## Identifying a crystal with a specified formation energy among crystals that contain cadmium

Which of 10 crystals that contain cadmium has a formation energy of -1.502 eV/atom, within 0.060 eV/atom? Candidates are calculated one at a time with PBE in VASP. The table below lists the volume per atom of each candidate, taken from earlier calculations.

```
candidate              volume per atom (Å³)
Cd3HgSeS3 (Pm)                       27.236
CdPb2Te2Se (I4mm)                    31.479
AlCd2O4 (spinel)                     12.848
ZnCdTeSe (I2_12_12_1)                29.590
CaZnCd2O4 (Pm)                       16.002
BeCd2HgSe4 (Pm)                      26.435
ZrCdSbN (P3m1)                       25.223
MgAl4CdS8 (F-43m)                    19.534
CdAg2Sn (P3m1)                       21.561
CdSnTe3 (R3m)                        30.870
```

Among crystals that contain cadmium, a larger volume per atom has mostly gone together with a higher formation energy in earlier results, and the choice was made accordingly. Starting with Cd3HgSeS3, the calculated formation energy is -0.497 eV/atom. The result is too high, so a crystal with a smaller volume per atom is chosen next: CaZnCd2O4, with 16.002 Å³. It gives -1.558 eV/atom. The result matches the target of -1.502 eV/atom, so this is the crystal sought. The search took two runs.